At which pressure does the volume per atom of HfMoO5 (C2) reach 11.4 Å³, within 0.1 Å³? This is answered with PBEsol calculations in VASP 6.6.1. The accessible settings are limited to 0, 2, 4 and 8 GPa, and no intermediate values can be run.

Starting at 0 GPa, the result is 12.1 Å³. So far the result is too high, and pressure lowers the volume per atom. This points to 2 GPa as the next setting, which yields 11.9 Å³.

The last two runs, joined by a straight line, put the target near 7.0 GPa. 8 GPa is the closest available setting and gives 11.4 Å³. The search is complete, since this value is within the tolerance.